# In search of the right pressure: the bulk modulus of NbC (rock salt)

The aim here is to find the pressure at which NbC (rock salt) attains a bulk modulus of 276.58 GPa, to within 2.00 GPa. The answer comes from calculations with PET-OMAD-S, run in UPET. Within this study, a crystal can be computed at 0, 2.5, 5 and 7.5 GPa only.

A first calculation at 5 GPa yields 290.16 GPa. Too high, then, though one run cannot tell which way to adjust. A second run at 7.5 GPa produces 305.29 GPa. A linear estimate from the two most recent results points to roughly 2.8 GPa. The closest setting that can be used is 2.5 GPa, and it yields 275.91 GPa. That is close enough to the target of 276.58 GPa, so the search stops after three runs.